**Finding the biaxial strain in the (100) plane at which Ti6CN5 (C2/m) reached a chosen volume per atom**

The task was to find the biaxial strain in the (100) plane that brought the volume per atom of Ti6CN5 (C2/m) to 9.82 Å³, within 0.01 Å³. Each run was a PET-OMat-S calculation done in UPET. We could only run calculations at 0, +0.75, +1.5 and +2.25 %, so we limited the search to these settings.

The first run, at +1.5 %, gave 9.92 Å³. We were too high at this stage. Since stretching a crystal usually gives it more volume, we moved to 0 %, on the side that should correct this. That run gave 9.73 Å³. From the last two points, a straight line gave about +0.71 % for the target. The nearest available setting was +0.75 %. It gave 9.82 Å³. Since this was close enough to the target of 9.82 Å³, no further runs were needed.

The runs described so far are gathered in the following table, in the order in which they were done.

```json
[
  {"strain (%)": 1.5, "volume per atom (Å³)": 9.92},
  {"strain (%)": 0, "volume per atom (Å³)": 9.73},
  {"strain (%)": 0.75, "volume per atom (Å³)": 9.82}
]
```